# Search over biaxial strain in the (0001) plane for the target density of EuMnO2 (R-3m)

We looked for the biaxial strain in the (0001) plane at which the density of EuMnO2 (R-3m) comes to 6.96 g/cm³, allowing a tolerance of 0.01 g/cm³. Each run used MACE-MPA-0 in MACE. Bear in mind that we can only look at -1, 0, +1 and +2 %, since those are the settings for which runs can be done here.

Starting from 0 %, the first result is 7.04 g/cm³.

The value so far is too high. Since stretching a crystal usually lowers its density, the next setting to try is +2 %, which gives 6.88 g/cm³.

A straight line through the last two runs reaches the target at about +1.0 %. The nearest available setting is +1 %, which gives 6.96 g/cm³.

That meets the target within the tolerance, which ends the search after three runs.